**Finding the biaxial strain in the (001) plane at which PtSb2 (Pa-3) reaches a given density**

Using mBEEF in VASP 6.6.1, we search for the biaxial strain in the (001) plane at which the density of PtSb2 (Pa-3) lies within 0.020 g/cm³ of 11.095 g/cm³. The setting cannot be varied freely here, because results can be obtained at -2.25, -1.5, -0.75 and 0 % and at no other values.

A first calculation at 0 % yields 10.960 g/cm³. At this stage the value is too low. It is known that stretching a crystal usually lowers its density, and so the setting −1.5 % should bring the value closer to the target. The run gives 11.213 g/cm³. A straight line through the last two runs reaches the target at about −0.80 %. The nearest available setting is −0.75 %, and it gives 11.086 g/cm³. The result is within the tolerance of the target, so we stop here, having made three runs.